The task is to find which of 16 films with (11-20) faces has an ionisation energy of 5.8 eV, to within 0.1 eV. We work through the candidates one by one. The calculations use LDA in CP2K. The crystal structures were relaxed with PBEsol before these calculations. The table below lists the band gap of each candidate. These values come from earlier calculations.

| candidate | crystal structure | film | band gap (eV) |
|---|---|---|---|
| Zn2Hg3Te4Se(11-20) | R3m | 6.6 Å | 1.2 |
| InAlSb2(11-20) | P3m1 | 6.7 Å | 0.5 |
| CuH(11-20) | wurtzite | 4.2 Å | 0.8 |
| ScAlN2(11-20) | R-3m | 6.1 Å | 1.2 |
| TiAlN2(11-20) | P3m1 | 6.3 Å | 0.4 |
| GaAlN2(11-20) | P3m1 | 9.4 Å | 2.3 |
| InBP2(11-20) | R3m | 3.6 Å | 1.1 |
| In2PN(11-20) | P3m1 | 5.7 Å | 0.5 |
| Al4AsP3(11-20) | R3m | 7.8 Å | 1.2 |
| AlIn2P2N(11-20) | P3m1 | 7.7 Å | 0.9 |
| Si3GeSnC3(11-20) | R3m | 6.7 Å | 0.2 |
| AlGa2InSb4(11-20) | P3m1 | 6.6 Å | 0.5 |
| GaBSbN(11-20) | R3m | 3.5 Å | 1.5 |
| KBrF6(11-20) | R-3 | 3.8 Å | 3.8 |
| Zn5Te3S2(11-20) | R3m | 4.1 Å | 2.7 |
| YAlN2(11-20) | R-3m | 9.6 Å | 1.3 |

Among films with (11-20) faces, a larger band gap mostly goes with a higher ionisation energy. This is known from earlier results. It guided my choice. For InBP2(11-20), the first candidate, we get 5.6 eV. The value is too low, so the next crystal needs a larger band gap. We try YAlN2(11-20) (1.3 eV) and get 3.6 eV. For YAlN2(11-20), the result went the wrong way. The rule of thumb does not hold here. The band gap alone does not decide the result. The search goes on. Since the result is too low, we look for a larger band gap. Zn5Te3S2(11-20) has 2.7 eV. Its result is 5.7 eV. That matches the target of 5.8 eV within the tolerance. The search ends with this crystal.